Target: an elastic constant C13 of 25.91 GPa, within 3.00 GPa. The candidates are 12 crystals that contain magnesium. We run SevenNet-l3i5+D3(BJ) calculations in SevenNet, one crystal after another. The volume per atom of every candidate is already known from earlier calculations. Here they are.

```
candidate    structure  volume per atom (Å³)
CaMg2As2         P-3m1                22.667
MgSnO2            I4mm                16.778
Mg3Sb2           P-3m1                25.491
Mg4Cd3Se3S4        R3m                25.020
Mg2GeSnO6           R3                10.519
MgHf2CdO6           R3                12.294
MgCdSn2O6           R3                12.311
MgTi2NiO6           R3                10.248
Li2MgSb2O7      I4/mmm                11.471
MgScGaO4           R3m                11.362
MgCdS2           I-42d                23.608
MgZn2Cd3Te6       P3m1                32.345
```

Earlier results for crystals that contain magnesium show a trend. Those with a larger volume per atom mostly have a lower elastic constant C13. We use this to guide the choice.

First up is MgScGaO4, with an elastic constant C13 of 110.24 GPa.

This is too high. So we pick a crystal with a larger volume per atom: MgZn2Cd3Te6, at 32.345 Å³. It gives 27.87 GPa.

This is the crystal the search was after. It took two runs to find it.